## Matching a target density of CsSnI2Br (P4/mmm) through adjustment of the strain along [100] under uniaxial stress

At which strain along [100] under uniaxial stress does the density of CsSnI2Br (P4/mmm) come to 4.284 g/cm³, within a tolerance of 0.005 g/cm³? Calculations with PET-MAD-S 1.6, carried out in UPET, are used to answer this. Runs were possible at -1.5, -0.75, 0, +0.75 and +1.5 % only, and the discussion below is confined to these settings.

A first run is made at −1.5 %, yielding 4.362 g/cm³. At −0.75 %, the calculation gives 4.337 g/cm³. This setting was selected because the preceding value was too high and because stretching a crystal usually lowers its density. A straight line through the last two results reaches the target at about +0.84 %. The nearest available setting is +0.75 %, which gives 4.287 g/cm³. The deviation from the target is within the tolerance. The search is accordingly complete after three runs.